**Which of the mercury-doped crystals has the wanted change in volume per atom?**

Here it is shown how one of 9 mercury-doped crystals can be found with a change in volume per atom within 0.100 % of -0.943 %. Each calculation is made with PBE in the unnamed code and covers a single candidate. Before the search is started, the known values of distance to the site's neighbours for the candidates are listed, taken from earlier calculations.

| candidate | crystal structure | defect | mean distance to neighbours (Å) |
|---|---|---|---|
| In | hcp | Hg-doped, cell of 36 atoms | 3.376 |
| AlGa2N3 | P6_3mc | Hg-doped, cell of 36 atoms | 2.233 |
| Al3Ga5N8 | P3m1 | Hg-doped, cell of 48 atoms | 2.232 |
| AlGaCu2O4 | P-3m1 | Hg-doped, cell of 32 atoms | 2.182 |
| ScAl2In3N6 | P31m | Hg-doped, cell of 36 atoms | 2.267 |
| GaAlAs2 | R3m | Hg-doped, cell of 28 atoms | 2.628 |
| Ga3InAs4 | Amm2 | Hg-doped, cell of 32 atoms | 2.614 |
| Al3In2CuO8 | Cm | Hg-doped, cell of 28 atoms | 2.367 |
| Y3ZnTlP4 | P-43m | Hg-doped, cell of 36 atoms | 2.997 |

The choice of candidates can be guided by earlier results for mercury-doped crystals. In those, the change in volume per atom was mostly smaller when the distance to the site's neighbours was larger.

The search is started with Hg-doped Al3In2CuO8. Its change in volume per atom comes out as 0.532 %. This result is too high, so a crystal with a larger distance to the site's neighbours is chosen next: Hg-doped Y3ZnTlP4, whose distance to the site's neighbours is 2.997 Å. It gives -0.987 %. With this crystal the target is reached, so no further candidates need to be calculated.